# Finding the pressure that gives Sc2TiBiO6 (R32) a target volume per atom

Calculations with PET-OMat-S, done in UPET, are used to find the pressure at which the volume per atom of Sc2TiBiO6 (R32) comes to 12.78 Å³, within a tolerance of 0.03 Å³. For reference, the available settings are 0, 2, 4 and 6 GPa, and no others.

Starting at 2 GPa, the calculation gives 12.60 Å³. A value that is too low calls for a change of setting, and pressure lowers the volume per atom. The next choice is 0 GPa, with a result of 12.79 Å³. That is close enough to the target of 12.78 Å³, and the search stops here. An interpolation between the runs places an exact value of 12.78 Å³ at roughly 0.11 GPa.